### ZrHf2TaO8 (Pmm2): finding the biaxial strain in the (001) plane that gives the wanted strain normal to the plane

Here we look for a biaxial strain in the (001) plane that brings the strain normal to the plane of ZrHf2TaO8 (Pmm2) to 0.6 %. The tolerance is 0.1 %. The runs use MACE-MPA-0 in MACE 0.3.16. Keep the available settings in mind. They are -1, -0.5, +0.5 and +1 %, and nothing in between.

The first run, at +1 %, gives -0.5 %. With the value too low, we look to what we know: a crystal that is stretched in a plane usually gets thinner across it. This points to -0.5 %, which gives 0.3 %. The linear estimate from the last two runs is about -1.06 %. The nearest setting is -1 %. There we get 0.6 %. The search ends here, after three runs, since this result meets the target within the tolerance.

Here are all the runs from above, in the order in which they were done.

| strain (%) | normal strain (%) |
|---|---|
| 1 | -0.5 |
| -0.5 | 0.3 |
| -1 | 0.6 |